The task is to find the biaxial strain in the (0001) plane at which Al2GaAs3 (P3m1) has a volume per atom of 21.7 Å³. A deviation of 0.1 Å³ is allowed. Each run is a calculation with GFN1-xTB, done in tblite 0.8.0. Only the following settings can be computed: -2.4, -1.2, 0, +1.2 and +2.4 %.

Start with +2.4 %. The calculation returns 23.2 Å³.

The value so far is too high. We know that stretching a crystal usually gives it more volume. So the next setting is 0 %, on the side this points to. It gives 22.4 Å³.

Fit a straight line to the last two points. The target falls at about -2.1 %. So the next run is at -2.4 %. It gives 21.7 Å³.

That is within the tolerance, and no further run is needed.